# Search among crystals of four elements for a target band gap

The question was which of 11 crystals of four elements had a band gap of 2.8 eV, within 0.2 eV. It was answered by HSE06 calculations in VASP, one candidate after another. Before these calculations, all structures were relaxed with PBEsol.

The table below gives the known mean atomic mass of each candidate.

| candidate | structure | mean atomic mass (u) |
|---|---|---|
| Cu2B2Te3S | C2 | 70 |
| Hf2GeSnO8 | Cmm2 | 56 |
| YSc2InN4 | R-3m | 44 |
| Mg3TeSeS | Imm2 | 52 |
| VPb2SbO6 | Amm2 | 68 |
| TaNbAl2O8 | Cm | 38 |
| K2LuCuI6 | Fm-3m | 108 |
| Na2SrV4O12 | P4/nbm | 28 |
| Ta2CuAgO6 | R32 | 63 |
| ZrHfTi2Se8 | P422 | 83 |
| Ba2CuClO2 | R-3m | 68 |

The choice of the next candidate was guided by earlier results for crystals of four elements: in these, a higher mean atomic mass was mostly found together with a smaller band gap.

1. The search began with Ta2CuAgO6, whose band gap came out as 2.1 eV.
2. This was too low, so a crystal with a lower mean atomic mass came next: Mg3TeSeS, with a mean atomic mass of 52 u. It gave 2.8 eV.

This crystal satisfied the target within the tolerance, and no further candidates were checked.